Target: a density of 4.836 g/cm³ for B2SbP (P3m1), within 0.040 g/cm³. Setting: share of P replaced by As. Method: PBE in VASP 6.6.1. Calculations are available only at 0, 33.3, 66.7 and 100 %.

Run one uses 100 % and gives 5.604 g/cm³. The search began at an end of the available settings. That result exceeds the target. The next candidate is 66.7 %, on the only side left. It yields 5.368 g/cm³. The value moved the right way but not far enough. Going on to 0 % gives 4.834 g/cm³. The result lies within the tolerance. The search ends after three runs.